### A screen of crystals of space group R3m that contain oxygen by density

This page records a search among 15 crystals of space group R3m that contain oxygen for a density of 5.524 g/cm³ (tolerance 0.100 g/cm³). Each candidate was calculated individually with SevenNet-0 as implemented in SevenNet. Each candidate is listed below together with its known mean atomic mass.

| candidate | mean atomic mass (u) |
|---|---|
| MgAlGaO4 | 26.43 |
| Mg3CdSiSnO8 | 32.87 |
| AlInCd3O6 | 52.28 |
| SmYO2F2 | 51.54 |
| K5AuCO | 52.56 |
| GaCuO2 | 41.32 |
| NaTi4BiO8 | 39.39 |
| LiAlO2 | 16.48 |
| ZrTiGe2O6 | 38.03 |
| Li2V3MnO8 | 24.97 |
| MgZr2PbO6 | 50.99 |
| LiZn5O3F5 | 34.06 |
| FeAsO3 | 35.75 |
| Zn2In2CdO6 | 51.71 |
| CaHfO2F2 | 48.09 |

Among crystals of space group R3m that contain oxygen, a higher mean atomic mass has in earlier results mostly gone together with a higher density, and the search makes use of this.

For Li2V3MnO8, the first candidate, the calculated density is 3.815 g/cm³.

The value lies below the target. GaCuO2, whose mean atomic mass is higher at 41.32 u, is therefore calculated next and gives 5.579 g/cm³.

With 5.579 g/cm³, GaCuO2 reaches the target of 5.524 g/cm³ after two runs.